The question here is at which share of O replaced by N the lattice parameter a of Y2O3 (P-3m1) reaches 3.656 Å, within 0.001 Å. We answer it with r2SCAN calculations in VASP. For this question the available settings are 0, 5.56, 11.11 and 16.67 %. Intermediate values cannot be run.

The search begins at 11.11 %, with a result of 3.674 Å. The result lies above the target, but a single run says nothing about the direction. A second run at 16.67 % gives 3.686 Å.

That took us further from the target, so the next run is at 5.56 % instead, giving 3.665 Å. Drawing a straight line through the last two results, we expect the target at about 0.8 %. The nearest setting we can use is 0 %, and it gives 3.656 Å. That is close enough to the target of 3.656 Å, and the search stops after four runs.